**Search for a target minimum direct gap among crystals of three elements**

The target was a minimum direct gap of 0.858 eV, within 0.100 eV, and the candidates were 12 crystals of three elements. I calculated them one at a time with optB88-vdW in VASP. The crystal structures had been relaxed with r2SCAN before these calculations.

The table below gives the known mean atomic mass of each candidate.

| candidate | structure | mean atomic mass (u) |
|---|---|---|
| GeSnC2 | Cm | 53.8 |
| TaInO4 | P2/c | 60.0 |
| ZnSnP2 | I-42d | 61.5 |
| LaLuSe3 | Pnma | 110.2 |
| AlBO3 | R-3c | 17.2 |
| ScTaO4 | P2/c | 48.3 |
| Ga2HgSe4 | I-4 | 93.7 |
| ScAlO3 | Cm | 24.0 |
| Al7GaP8 | Pm | 31.6 |
| MgZn2Te3 | Cmc2_1 | 89.6 |
| GaAlN2 | P3m1 | 31.2 |
| Ga2HgTe4 | I-4 | 121.5 |

Earlier results for crystals of three elements showed that those with a higher mean atomic mass mostly had a smaller minimum direct gap, so I used that to guide the choice.

My first pick was MgZn2Te3, with a result of 1.431 eV. Since the value was too high, I went for Ga2HgSe4, with a higher mean atomic mass of 93.7 u. It came out at 0.903 eV. That matched the target of 0.858 eV within the tolerance, which made this crystal the answer.